## Looking through crystals of 5 elements for the right density

Among 11 crystals of 5 elements, we looked for a crystal whose density came to 6.7 g/cm³, to within 0.2 g/cm³, running MACE-MPA-0 in MACE 0.3.16 for one candidate at a time.

This was the mean atomic mass we already knew for each candidate:

| candidate | structure | mean atomic mass (u) |
|---|---|---|
| V2FeCoNi6Pd6 | I-42m | 75 |
| ZnAlGa3CdO8 | Cm | 39 |
| TiTa2NbV2C4 | Pm | 65 |
| SrZrNbPbO6 | I-4 | 57 |
| KNaTaNbO6 | F-43m | 43 |
| ScNb2AlPb4O12 | Amm2 | 64 |
| SrCaHfIrO6 | I-4 | 59 |
| BaCaScTaO6 | F-43m | 50 |
| BiSbAsPO10 | P1 | 43 |
| BaSrZrPbO6 | F-43m | 62 |
| K3TaNb2B2O12 | Amm2 | 35 |

We relied on a trend from earlier results for crystals of 5 elements: a higher mean atomic mass mostly came with a higher density.

The search began with BaCaScTaO6, at 6.0 g/cm³. To bring the value up, the next pick had a higher mean atomic mass. It was SrZrNbPbO6, whose mean atomic mass was 57 u, and the result was 6.7 g/cm³. So this was the crystal we had been looking for.